This search looked for the thickness of a film with (11-20) faces that gave Al2PN (P3m1) an ionisation energy of 5.391 eV, within 0.020 eV. The ionisation energy was calculated with PBE, using the unnamed code. For this question, the available settings were 5.2, 8.7, 12.2 and 15.7 Å, and each run used one of these values.

I started at 15.7 Å, which gave 4.936 eV. The value from the first run was too low, and that run had been made at one end of the range of settings. This left only settings on one side, and of these 12.2 Å was run next, giving 4.946 eV. Since the last step moved toward the target without reaching it, the next run was made further on, at 8.7 Å, and gave 5.067 eV. The last step had not gone far enough, although the direction was correct. The next run, at 5.2 Å, gave 5.383 eV. This result was close enough to the target of 5.391 eV, and the search was stopped after four runs.